## Searching crystals of three elements for a given maximum atomic spin moment

I look among 8 crystals of three elements for one with a maximum atomic spin moment of 2.4 μB, within 0.1 μB. Each candidate is calculated separately with HSEsol in the unnamed plane-wave code. The table below lists the volume per atom of each candidate, taken from earlier calculations.

| candidate | volume per atom (Å³) |
|---|---|
| Fe2CoPt5 (I4/mmm) | 14.03 |
| TiVO4 (P2_12_12_1) | 10.15 |
| Fe2PtSn (F-43m) | 14.76 |
| Fe2NiPt5 (I4/mmm) | 13.94 |
| Cr2AlN (P6_3/mmc) | 11.50 |
| MnFe2Pt5 (I4/mmm) | 14.44 |
| Zn2Ni5Cu (I4/mmm) | 11.02 |
| Fe2CoSn (F-43m) | 13.38 |

For crystals of three elements, a larger volume per atom has mostly gone with a larger maximum atomic spin moment in earlier results, and this guides my choice.

I begin the search with Fe2NiPt5 and obtain 3.8 μB. Too high. The next candidate should have a smaller volume per atom, so I pick Cr2AlN (11.50 Å³), which gives 2.4 μB. That fits 2.4 μB within the tolerance, and the search ends after two runs.